Which of 12 crystals that contain palladium had a shear modulus of 107 GPa, within 3 GPa? The shear modulus was calculated for one candidate at a time with MACE-MPA-0 in MACE.

Earlier calculations had already given the formation energy of each candidate, as listed below.

| candidate | formation energy (eV/atom) |
|---|---|
| BaLiPdH3 (P6_3/mmc) | -0.469 |
| Fe6CoPd5 (P4/mmm) | -0.023 |
| NiPd5Si3 (Amm2) | -0.616 |
| Ni3Pd (Pmmm) | 0.038 |
| MnFe4Co6Ni4Pd (Fmmm) | -0.002 |
| AlIn5Pd3 (P3m1) | -0.407 |
| LiMg2In2Pd3 (P-4m2) | -0.596 |
| Au3PdSn4 (P-3m1) | -0.268 |
| Fe12PdPt3 (I4/mmm) | -0.040 |
| FePd2Pt3 (Pmmm) | -0.118 |
| Co3Pd (Imm2) | 0.081 |
| Co2NiPd (Cmmm) | 0.085 |

Earlier results for crystals that contain palladium showed that those with a higher formation energy mostly had a higher shear modulus, and this guided the choice. The search began with Co3Pd, which gave 85 GPa. Too low, and the search moved to a higher formation energy, choosing Co2NiPd (0.085 eV/atom), which gave 105 GPa. The match was close enough to 107 GPa, and the search among the crystals ended with this one.